The mean nearest-neighbour distance is to be calculated, candidate by candidate, for 11 crystals of space group F-43m until one matches 2.14 Å within 0.04 Å. All runs use CHGNet 0.3.0 in the chgnet package. The following table gives the known mean atomic mass of every candidate.

| candidate | mean atomic mass (u) |
|---|---|
| ZnFe4GeO8 | 35 |
| AlNi2Ag | 63 |
| CaNbFePbO6 | 49 |
| InFeAgPd | 96 |
| GdInPt4 | 175 |
| MgCdCo4O8 | 36 |
| CsRbPtI6 | 131 |
| TiV4Mo | 58 |
| BaNaNbBiO6 | 56 |
| NaLaTaRuO6 | 54 |
| Mn3O4 | 33 |

Guided by earlier results for crystals of space group F-43m, in which the mean nearest-neighbour distance is mostly larger where the mean atomic mass is higher, the search proceeds accordingly.

First, Mn3O4 is calculated, yielding 2.07 Å. The value is too low. Next comes MgCdCo4O8, with a higher mean atomic mass of 36 u, giving 1.96 Å. Against expectation, the value for MgCdCo4O8 moved away from the target, showing that mean atomic mass is not all that counts. To raise the result, the search moves to a higher mean atomic mass with BaNaNbBiO6 (56 u), which gives 2.23 Å. A linear estimate from the last two results places the target near a mean atomic mass of 49 u. The closest remaining candidate, CaNbFePbO6 at 49 u, yields 2.17 Å. After four runs, this crystal is identified as the one sought.